The pressure at which ReMoSe4 (P-6m2) reaches the wanted lattice parameter a

In this part we want to find the pressure at which the lattice parameter a of ReMoSe4 (P-6m2) reaches 3.2354 Å, within 0.0050 Å. To answer this we ran calculations with r2SCAN+D3(BJ) in VASP 6.6.1. Only the settings 0, 1.5, 3, 4.5 and 6 GPa were possible for the runs.

At 0 GPa, the result is 3.3367 Å.

So far the value is too high. We know that pressure usually shortens the lattice parameters, so the next step was 3 GPa, which gave 3.2817 Å.

Drawing a straight line through the last two results puts the target near 5.5 GPa, so we ran the closest available setting, 6 GPa, and got 3.2345 Å.

The result at 6 GPa, 3.2345 Å, is within the tolerance, so 6 GPa is our answer. The search took three runs.